# La2NiSiO6 (P4/mmm): setting the lattice parameter c by varying the pressure

At which pressure does the lattice parameter c of La2NiSiO6 (P4/mmm) come to 7.5844 Å, within 0.0060 Å? This was determined from PBEsol calculations in VASP 6.6.1. It should be kept in mind that calculations are possible at 0, 3, 6 and 9 GPa and at no other settings.

The initial run was done at 0 GPa and yields 7.7075 Å.

The value so far is too high. Since pressure usually shortens the lattice parameters, the next run uses 3 GPa, which gives 7.6641 Å.

From a straight line through the two most recent results, the target should be met near 8.5 GPa. The run was made at 9 GPa, the nearest possible setting, giving 7.5860 Å.

With this, the tolerance is satisfied and the search was stopped.

For reference, the complete set of runs is given below, in the order in which they were performed.

```
pressure (GPa)	c (Å)
0	7.7075
3	7.6641
9	7.5860
```